At what share of Cd replaced by Mn does the lattice parameter a of Cd2SeS (P-4m2) reach 4.2147 Å, within 0.0030 Å? We answer this with PBEsol calculations in Quantum ESPRESSO. Only a fixed set of settings can be run: 0, 6.25, 12.5 and 25 %.

First run: at 25 %, we get 4.1566 Å. The first run sat at one end of the settings, and the value was too low. There is nowhere to go but the other way. So the next run uses 6.25 %, which gives 4.1989 Å. Good direction, but we need more. At 0 % the result is 4.2151 Å. Good, that is within the tolerance. No more runs are needed. To hit exactly 4.2147 Å, interpolation between the runs suggests about 0.15 %.